## Biaxial strain in the (100) plane needed to reach a target volume per atom in CdHg2S3 (Cm)

Using PBEsol in VASP, we determine at which biaxial strain in the (100) plane the volume per atom of CdHg2S3 (Cm) comes to 24.76 Å³, within 0.04 Å³. Calculations are available only at the following settings: -3, -2, -1 and 0 %.

A first calculation at 0 % yields 25.28 Å³.

Because stretching a crystal usually gives it more volume, a result that is too high tells us which side to search on. The next run uses −2 % and gives 24.75 Å³.

That result is close enough to the target of 24.76 Å³, and no further runs are needed.

Exactly 24.76 Å³ would lie at about −1.96 %, according to an interpolation between the runs.